Which biaxial strain in the (001) plane gives HfTi3O8 (Cm) the mean nearest-neighbour distance we want?

The task is to find the biaxial strain in the (001) plane at which HfTi3O8 (Cm) has a mean nearest-neighbour distance of 1.8531 Å, within 0.0008 Å. I use PBE in CP2K for the calculations. I can only run the calculations at -2.25, -1.5, -0.75 and 0 %, so the answer must be picked from these settings.

My first run, at 0 %, gives 1.8665 Å. The value so far is too high. Since stretching a crystal usually moves its atoms apart, I know which side to search on, and I try −0.75 % next. It gives 1.8584 Å.

I fit a straight line to the last two runs and read off about −1.24 %. The run at −1.5 %, the nearest available setting, gives 1.8534 Å. That is close enough to 1.8531 Å, and the search ends.